## Finding the biaxial strain in the (001) plane that gives GaIn2As2P (Cm) a chosen strain normal to the plane

Using SevenNet-l3i5 in SevenNet 0.13.0, we look for the biaxial strain in the (001) plane that brings the strain normal to the plane of GaIn2As2P (Cm) to -0.762 %, within 0.200 %. Calculations are available at -2, -1, +1 and +2 % and at no other settings.

The search begins with a run at -1 %, which gives 0.800 %.

At this point the value is too high. It is known that a crystal that is stretched in a plane usually gets thinner across it, so the search moves to +1 %. The result there is -0.773 %.

This is within the tolerance, so the search ends after two runs.